**The phonon-limited hole mobility at 300 K in the strained plane of CdTe (zinc blende) and the biaxial strain in the (110) plane needed to reach a given value**

Our aim is to find the biaxial strain in the (110) plane at which CdTe (zinc blende) has a phonon-limited hole mobility at 300 K in the strained plane of 186 cm²/(V s), within 4 cm²/(V s). To this end we carry out a series of PBEsol calculations in Quantum ESPRESSO. For the mobility, the bands were fitted to HSE06 in VASP, and the electron–phonon couplings come from a GGA in Quantum ESPRESSO. Here the choice is limited: a run can be performed at -1.5, -1, -0.5 and 0 %, and at no other setting.

The first run, at −0.5 %, gives 120 cm²/(V s). That lies below the target. With only one run we do not yet know which way to move, so we add a run at 0 %, which yields 101 cm²/(V s). That step moved away from the target, so the next run is at −1.5 %, on the other side, and it yields 188 cm²/(V s). The result therefore lies close enough to the target of 186 cm²/(V s), and we stop after three runs. Between the runs, interpolation puts the point of exactly 186 cm²/(V s) near −1.471 %.

All of the runs described above appear in the table below, which keeps them in the order in which they were made.

```
strain (%)  phonon-limited hole mobility at 300 K in the strained plane (cm²/(V s))
−0.5                                                                            120
0                                                                               101
−1.5                                                                            188
```